Calculations with SevenNet-0 in SevenNet were run to find the strain along [100] under uniaxial stress that brought the density of WSnO5 (Pm) to 6.24 g/cm³ within 0.01 g/cm³. Runs were possible only at -2.4, -1.2, 0, +1.2 and +2.4 %.

A first calculation at 0 % returned 6.36 g/cm³.

It was known that stretching a crystal usually lowers its density. As the current value was too high, the search moved to +1.2 %, which gave 6.27 g/cm³.

Moving further in the same direction, a run at +2.4 % yielded 6.24 g/cm³.

This was within the tolerance, and the search ended after three runs.